### GeO2 (rutile): setting the minimum direct gap by biaxial strain in the (110) plane

This brief seeks the biaxial strain in the (110) plane that brings the minimum direct gap of GeO2 (rutile) to 1.473 eV within 0.020 eV, using LDA in GPAW. The choice of setting is confined to 0, +0.5, +1 and +1.5 %.

At 0 %, the first result is 1.731 eV.

The first run used a setting at one end of the available range, and its value was too high. Only settings on one side therefore remain, and the next is +1 %, which gives 1.477 eV. That meets the target of 1.473 eV within the tolerance, and the search stops after two runs.